Finding a specified effective electron mass among crystals that contain tungsten

Aim of this experiment: find, among 9 crystals that contain tungsten, one with an effective electron mass of 0.85 mₑ (tolerance 0.04 mₑ). Method: PBEsol in VASP 6.6.1, one candidate after the other. The following table gives, for each candidate, the minimum direct gap as found in earlier calculations.

| candidate | minimum direct gap (eV) |
|---|---|
| Li2WSnS6 (R3) | 0.57 |
| WTeO6 (R-3) | 2.38 |
| WS3 (P4/ncc) | 0.93 |
| Y2WO6 (Ccce) | 2.83 |
| K2WO4 (C2/m) | 4.74 |
| WSnH2O6 (R-3) | 2.59 |
| ZnWPb2O6 (Fm-3m) | 2.74 |
| Zn3WN4 (Pmn2_1) | 2.75 |
| Ag6WGeS8 (Pm) | 1.11 |

To guide the choice, we rely on a trend seen in earlier results for crystals that contain tungsten: where the minimum direct gap is larger, the effective electron mass is mostly larger as well.

We start with ZnWPb2O6 and obtain an effective electron mass of 1.37 mₑ.

The value exceeds the target. A candidate with a smaller minimum direct gap is Ag6WGeS8 (1.11 eV), and its result is 0.85 mₑ.

Hence this crystal is the one we set out to find, and the search ends.